The aim was to find the pressure for which the volume per atom of ZnGeN2 (Ima2) equals 12.1 Å³ within 0.2 Å³. All runs used PET-OMat-S in UPET 0.3.1. Calculations are available only at the following settings: 0, 5, 10, 15 and 20 GPa.

The first run, at 0 GPa, gives 13.8 Å³. Because pressure lowers the volume per atom, a value that is too high indicates on which side the target lies. The next run was therefore made at 5 GPa and yielded 13.0 Å³.

Drawing a straight line through the two most recent runs gives an estimate of about 10.6 GPa. The nearest setting available is 10 GPa, which yields 12.2 Å³. The result is within the tolerance, so no further runs were required.